Using EAM in LAMMPS, we look through 11 crystals that contain palladium one by one for a transverse speed of sound of 2.065 km/s, within 0.020 km/s.

The table below lists the mean nearest-neighbour distance for each candidate, taken from earlier calculations.

| candidate | structure | mean nearest-neighbour distance (Å) |
|---|---|---|
| Ni2PdPt | I4/mmm | 2.5985 |
| Ta8Pd | I4/mmm | 2.8388 |
| TiPdPt2 | P4mm | 2.7624 |
| AuPd4 | R-3m | 2.7540 |
| Ag3Pd | P-6m2 | 2.8280 |
| CoNiPd2 | Pmm2 | 2.5714 |
| NiPd | P4/nmm | 2.5518 |
| Fe2PdPt | I4/mmm | 2.6188 |
| Ni2PdPt | R3m | 2.5429 |
| Fe2Ni5Pd | Pmmm | 2.5038 |
| FeNiPd2 | P2/m | 2.6407 |

For crystals that contain palladium, previous results suggest that the transverse speed of sound is usually lower when the mean nearest-neighbour distance is larger. This steers the search.

The first candidate is NiPd, and its transverse speed of sound comes out as 2.208 km/s. Since the value is too high, a crystal with a larger mean nearest-neighbour distance comes next. That is Fe2PdPt, at 2.6188 Å, and it yields 2.055 km/s. That matches the target of 2.065 km/s, and the search stops after two runs.